Search of crystals of space group R3m that contain phosphorus for a wanted basal-plane lattice thermal conductivity at 300 K

Calculations with PBEsol in the unnamed code were used to find, among 10 crystals of space group R3m that contain phosphorus, one whose basal-plane lattice thermal conductivity at 300 K is 209.09 W/(m K), within 0.60 W/(m K). One candidate was calculated at a time. For each candidate the Debye temperature was known beforehand from earlier calculations, as shown in the following table.

| candidate | elastic Debye temperature (K) |
|---|---|
| AlGa4As2P3 | 397.13 |
| Ga5SbAs3P | 317.81 |
| In5As3P2 | 256.69 |
| Ga7Sb2As2P3 | 332.06 |
| In5SbAsP3 | 248.10 |
| Ga5SbAsP3 | 346.29 |
| Ga2In5P7 | 320.47 |
| Ga3In2As2P3 | 324.39 |
| Al5SbAsP3 | 417.54 |
| B5SbAsP3 | 731.97 |

Among crystals of space group R3m that contain phosphorus, earlier results indicate that the basal-plane lattice thermal conductivity at 300 K is mostly higher where the Debye temperature is higher. This served as a guide in the search.

1. For AlGa4As2P3, the first candidate, the basal-plane lattice thermal conductivity at 300 K came out as 31.86 W/(m K).
2. Too low a result was obtained, and the next candidate, B5SbAsP3, was picked for its higher Debye temperature of 731.97 K. Its result is 208.97 W/(m K).

This lies within the tolerance, and the search was stopped after two runs, with this crystal as the result.